The task: find the pressure at which Lu3YNi4Sb4 (P-43m) has a change in volume per atom of −4.766 %, within 0.300 %. We use r2SCAN+rVV10 in the unnamed plane-wave code for each run. Pick from 3, 6, 9 and 12 GPa. Those are the only settings we can run.

Our first setting is 9 GPa. It gives −6.916 %. That is too low. One run does not tell us which way to go, so we try a second setting, 3 GPa. It gives −2.606 %. The linear estimate from the last two runs is about 6.0 GPa. The nearest setting is 6 GPa. There we get −4.887 %. Good, that is within the tolerance. No more runs are needed.